### Finding the pressure at which Nb (bcc) reaches a target mean nearest-neighbour distance

At which pressure does the mean nearest-neighbour distance of Nb (bcc) come to 2.8587 Å, within 0.0020 Å? This was determined from PBE calculations in SIESTA. Only the settings 0, 2, 4 and 6 GPa are accessible in the present set of runs.

We started at 0 GPa, which gives 2.8700 Å. At this stage the result was too high. It is known that pressure usually brings the atoms closer together, so 2 GPa was chosen next, giving 2.8588 Å. Since this result is within the tolerance, no further runs were needed. In total, the search took two runs.